**Finding the strain along [1-100] under uniaxial stress at which ZnS (R3m) reaches a target band gap**

The band gap of ZnS (R3m) is to be brought to 2.346 eV, within 0.007 eV, by choosing the strain along [1-100] under uniaxial stress. The calculations use SIESTA with LDA. Calculations can be done at -4.5, -3, -1.5 and 0 % and at no other setting.

The search begins at 0 %, with a result of 2.429 eV.

A value that is too high at the outermost setting leaves a single direction open. The search therefore continues with -1.5 % and obtains 2.388 eV.

A linear estimate from the last two runs puts the target at about -3.0 %. The nearest available setting, -3 %, gives 2.341 eV.

With this value the target of 2.346 eV is met, and no further run is needed.

The following table gives each of these runs in order of execution.

| strain (%) | band gap (eV) |
|---|---|
| 0 | 2.429 |
| -1.5 | 2.388 |
| -3 | 2.341 |